Exercise: search 10 crystals that contain nitrogen for a Fermi velocity of 7.29 ×10⁵ m/s. The tolerance is 0.10 ×10⁵ m/s. We calculate one candidate at a time with vdW-DF-C09 in SIESTA.

The mean atomic mass of each candidate is already known. It is listed below.

| candidate | mean atomic mass (u) |
|---|---|
| BSbN2 (R3m) | 40 |
| In2AsN (R3m) | 80 |
| AlWN2 (P-3m1) | 60 |
| TiN (rock salt) | 31 |
| TiNbN2 (P-6m2) | 42 |
| InPN2 (P3m1) | 43 |
| V2CN (P4/mmm) | 32 |
| AlMoN2 (P-3m1) | 38 |
| ZrAlN2 (P-3m1) | 37 |
| TaNbN2 (P-6m2) | 75 |

For crystals that contain nitrogen, earlier results link the mean atomic mass to the Fermi velocity. A higher mean atomic mass mostly comes with a lower Fermi velocity. The search follows this trend.

1. Step 1: calculate ZrAlN2. The result is 7.13 ×10⁵ m/s.
2. The last result lies below the target. We pick V2CN, since its mean atomic mass of 32 u is lower. Its result is 4.63 ×10⁵ m/s.
3. With V2CN, the search took a step backwards. The mean atomic mass is evidently not the only influence. We keep searching. We are below the target. We therefore move to a lower mean atomic mass. The candidate TiN has 31 u and gives 7.33 ×10⁵ m/s.

The tolerance is met. We have found the crystal after three runs.